Which of 11 crystals that contain tellurium reaches a maximum zone-centre phonon frequency without LO shift of 184 cm⁻¹, to within 6 cm⁻¹? Candidates are calculated in turn with AM05 in SIESTA. Known values of mean atomic mass for the candidates are as follows.

```
candidate            mean atomic mass (u)
CdTe (zinc blende)                 120.00
HgTe (zinc blende)                 164.09
RuTe2 (Pa-3)                       118.76
NaSc2CuTe4 (P4/mmm)                 85.86
PbTe (NiAs type)                   167.40
Zn5TeSe2S2 (I-4m2)                  67.66
TlBiTeSe (C2/m)                    154.98
Pb3Te2Se (P-3m1)                   159.30
Mg2GaAgTe4 (I-42m)                  92.08
Rb2NiTe2 (Immm)                     96.97
MgHg2Te3 (P3m1)                    134.71
```

Among crystals that contain tellurium, a higher mean atomic mass mostly goes with a lower maximum zone-centre phonon frequency without LO shift, according to earlier results. The search uses this trend to pick the next candidate.

First, PbTe is calculated, giving a maximum zone-centre phonon frequency without LO shift of 114 cm⁻¹. The next candidate, MgHg2Te3, has a lower mean atomic mass of 134.71 u, chosen because the last result was too low. Its result is 245 cm⁻¹. The last two results, taken along a straight line, suggest a mean atomic mass of roughly 149.93 u. Among the candidates left, TlBiTeSe with 154.98 u is the closest match and gives 135 cm⁻¹. After three runs, the search stops short of its aim. The accumulated results and the guiding rule place the mean atomic mass of the wanted crystal between 134.71 u and 154.98 u. None of the remaining candidates lies in that interval, and the nearest value obtained was 135 cm⁻¹, for TlBiTeSe.